## Selecting from crystals of 5 elements by band gap

Given 9 crystals of 5 elements, we look for one whose band gap equals 1.1 eV within 0.1 eV, calculating candidates one by one with AM05 in SIESTA. The table lists the formation energy of every candidate, taken from earlier calculations.

```
candidate             formation energy (eV/atom)
HfSiGe3SnN8 (Pm)                         -0.4233
Ti2TaNbSi2Ge2 (Pmm2)                     -0.4281
La2B4BrClO8 (P1)                         -2.7189
SrLi2TaNbO7 (I4mm)                       -2.7963
KCaZrBiO6 (F-43m)                        -2.1993
KLaZrTiO6 (I-4)                          -3.2591
TaNb2SbC2S2 (Pmn2_1)                     -0.1484
TaNb2SbC2S2 (Pmm2)                       -0.3695
Rb2Au6P2IBr (P3m1)                       -0.2092
```

Earlier results for crystals of 5 elements show that those with a higher formation energy mostly have a smaller band gap. This guides the choice of the next candidate. A first calculation, for TaNb2SbC2S2 (Pmn2_1), yields a band gap of 0.0 eV. The result falls short of the target. We therefore choose Ti2TaNbSi2Ge2, whose formation energy is lower (-0.4281 eV/atom), and obtain 0.0 eV. The result is below target, so a lower formation energy is called for. KCaZrBiO6 has -2.1993 eV/atom and comes out at 1.1 eV. Since this agrees with the target 1.1 eV, the crystal sought has been found.